Screening of crystals of space group C2/m for band gap

The search seeks, among 9 crystals of space group C2/m, one with a band gap of 3.4 eV to within 0.2 eV, calculating each candidate in turn with HISS in the unnamed plane-wave code. Structural relaxation preceded the calculations and was done with HSE06. Known values of mean atomic mass for the candidates are as follows.

```
candidate  mean atomic mass (u)
Sn2Te5                    125.1
Pb7Se2S5                  126.3
Ca2Ge3O8                   32.8
SrCa4O5                    32.8
Ba3MoO6                    60.4
La2SeNF                    78.0
Co2As2O7                   34.5
Mg2V2O7                    23.9
Ti3Pb2O8                   52.8
```

For crystals of space group C2/m, earlier results indicate that the band gap mostly falls as the mean atomic mass rises: a higher mean atomic mass usually means a smaller band gap. This informs the selection.

For Ti3Pb2O8, the first candidate, the band gap comes out as 3.7 eV. Too high, so the search turns to a higher mean atomic mass, choosing Ba3MoO6 (60.4 u), which gives 4.0 eV. Against the rule of thumb, Ba3MoO6 lies further from the target, a sign that mean atomic mass is not all that counts. To lower the result, La2SeNF, with a higher mean atomic mass of 78.0 u, is calculated next: 3.4 eV. The search ends here, as this crystal fulfils the requirement.